## Search over strain along [100] under uniaxial stress for a chosen volume per atom in Ti2RuMo2 (I4/mmm)

Runs with r2SCAN in VASP are used to locate the strain along [100] under uniaxial stress at which the volume per atom of Ti2RuMo2 (I4/mmm) equals 15.02 Å³, within 0.02 Å³. The calculations can be done at -2.4, -1.2, 0, +1.2 and +2.4 % and at no other settings.

First run at +1.2 %: 15.32 Å³. The value is too high. Stretching a crystal usually gives it more volume, so the search moves to 0 %, which gives 15.22 Å³. The last two runs, joined by a straight line, put the target near -2.4 %. At -2.4 %, the nearest setting, the result is 15.01 Å³. That meets the target 15.02 Å³ within tolerance. Search stopped after three runs.